Among 11 films with (001) faces, we looked for an electron affinity of 2.496 eV to within 0.090 eV, calculating one candidate at a time with HSE06@PBE in GPAW 26.7.0. We did not relax the structures again. They had been relaxed earlier with PBE. Each candidate's band gap had been calculated earlier. These values are given below.

| candidate | crystal structure | film | band gap (eV) |
|---|---|---|---|
| AgBr(001) | rock salt | 11.7 Å | 2.23 |
| PbTe(001) | rock salt | 9.8 Å | 1.23 |
| ZnS2(001) | Pa-3 | 9.0 Å | 2.39 |
| MgF2(001) | rutile | 6.2 Å | 8.37 |
| SrO(001) | rock salt | 13.0 Å | 3.81 |
| KI(001) | rock salt | 7.2 Å | 4.87 |
| Mg2ZnSnO4(001) | – | 9 Å, Sn at the surface | 3.24 |
| SiGe(001) | Pmma | 22.4 Å, H-capped | 1.28 |
| YN(001) | rock salt | 14.7 Å | 1.32 |
| PbF2(001) | Pnma | 15.7 Å | 5.65 |
| Mg3Si3S2O7(001) | – | 7 Å, S at the surface | 2.87 |

Among films with (001) faces, a larger band gap had mostly gone with a smaller electron affinity in earlier results, and we chose candidates accordingly.

1. We started with KI(001), which gave 1.611 eV.
2. The result fell short of the target, so we went to Mg3Si3S2O7(001), whose band gap of 2.87 eV is smaller. It gave 3.882 eV.
3. A straight line through the last two results put the target at a band gap of about 4.09 eV. The nearest remaining candidate was SrO(001) (3.81 eV), which gave 1.042 eV.
4. Joining the last two results by a straight line gave a band gap of about 3.33 eV. We took Mg2ZnSnO4(001), the nearest remaining candidate at 3.24 eV, and got 2.527 eV.

That matched the target of 2.496 eV, and no further crystals were checked.